Our task is to find, among 10 films with (11-20) faces, a crystal whose ionisation energy equals 4.967 eV within 0.080 eV. Calculations with LDA in Quantum ESPRESSO are carried out for one candidate at a time. All structures entered the calculations in the form obtained from an earlier relaxation with PBE.

For each candidate, the band gap has already been calculated. The table gives these values.

```
candidate,crystal structure,film,band gap (eV)
BN(11-20),wurtzite,5.1 Å,3.783
AlInSbAs(11-20),R3m,8.8 Å,0.823
ZnO(11-20),wurtzite,4.9 Å,1.571
GaAlP2(11-20),P3m1,9.7 Å,1.544
LiNbO3(11-20),R3c,10.4 Å,3.094
GaInAsP(11-20),R3m,8.3 Å,1.050
ZrSiC2(11-20),R3m,9.9 Å,0.719
AlInAsP(11-20),P3m1,10.3 Å,1.060
In2PN(11-20),P3m1,7.8 Å,0.575
Zn2SeS(11-20),P3m1,7.9 Å,2.159
```

For films with (11-20) faces, earlier results indicate that the ionisation energy is mostly higher where the band gap is larger. The choice of candidate is guided accordingly.

The search starts at GaAlP2(11-20), whose calculated ionisation energy is 5.794 eV.

This is too high, so a crystal with a smaller band gap is taken next: ZrSiC2(11-20), with a band gap of 0.719 eV. It gives 3.906 eV.

A linear estimate from the last two results places the target near a band gap of 1.183 eV. The closest remaining candidate is AlInAsP(11-20), with 1.060 eV. It yields 5.349 eV.

Joining the last two results by a straight line, we expect the target at a band gap of roughly 0.970 eV. Among the candidates left, GaInAsP(11-20) (1.050 eV) is nearest, and its result is 5.309 eV.

The value lies above the target, which points to a crystal with a smaller band gap. For AlInSbAs(11-20), with 0.823 eV, the result is 5.134 eV.

The closest result of the search was 5.134 eV, obtained for AlInSbAs(11-20). It does not complete the exercise, however. The rule applied throughout, combined with the results so far, confines the wanted band gap to the interval from 0.719 eV to 0.823 eV, and no untried candidate has a value there. After five runs, the search is ended without a crystal being found.